## Progress on adjusting biaxial strain in the (001) plane to bring the band gap of GaInP2 (P-4m2) to a target value

Using PBEsol in Quantum ESPRESSO 7.5, we search for the biaxial strain in the (001) plane that brings the band gap of GaInP2 (P-4m2) to 0.89 eV, accepting any result within 0.01 eV. The setup allows runs at -2, -1, 0, +1 and +2 % only, and nothing in between.

At +2 %, the starting point, the result is 0.81 eV. The first run already used the setting at the end of the range, and its value came out too low. Only settings on one side remain, so the next run used 0 %, which gave 0.89 eV. This result is inside the tolerance, so the search is complete.